The task is to find a crystal with a minimum optical phonon frequency of 29.9 cm⁻¹, within 3.0 cm⁻¹, among 13 crystals of space group R3m. Calculations run one by one with PET-OMat-S in UPET 0.3.1.

For each candidate, the bulk modulus is already known from earlier calculations. The values are:

| candidate | bulk modulus (GPa) |
|---|---|
| NiAgPI | 59.98 |
| ZrHfNi2Sn2 | 120.89 |
| MgGeSeS | 54.68 |
| CaMgTeSe | 46.56 |
| ZrTaNbVC4 | 263.93 |
| Ga3InSb4 | 39.57 |
| ZnCdO2 | 102.43 |
| Sc2AlGaN4 | 202.89 |
| SrTiNi2P2 | 94.39 |
| B5Sb3As2 | 106.18 |
| Si2Sn3 | 46.31 |
| Si9Pb | 73.33 |
| Al2Ga3Sb2P3 | 59.52 |

Guide for this search: among crystals of space group R3m, those with a higher bulk modulus mostly have a higher minimum optical phonon frequency. This comes from earlier results.

First: SrTiNi2P2. Result: 73.8 cm⁻¹. Too high. So the next pick has a lower bulk modulus. Ga3InSb4, with 39.57 GPa, gives 28.9 cm⁻¹. This is the crystal the search was for. The search ends.